Tuning the strain normal to the plane of Co3Ni2Si10 (Immm) through the biaxial strain in the (001) plane

The aim of this part of the work was to locate the biaxial strain in the (001) plane for which the strain normal to the plane of Co3Ni2Si10 (Immm) equals -3.815 % within a tolerance of 0.400 %. The calculations were carried out with SevenNet-l3i5 in SevenNet. Since runs are possible only at -3, -1.5, +1.5 and +3 %, the answer is restricted to these values.

We began at -1.5 %, where the calculation yields 1.847 %. It is known that a crystal that is stretched in a plane usually gets thinner across it. As the current result was too high, this pointed to +3 % as the next setting, and the run there gave -3.837 %. The result is thus within the tolerance, and the search concluded after two runs in total.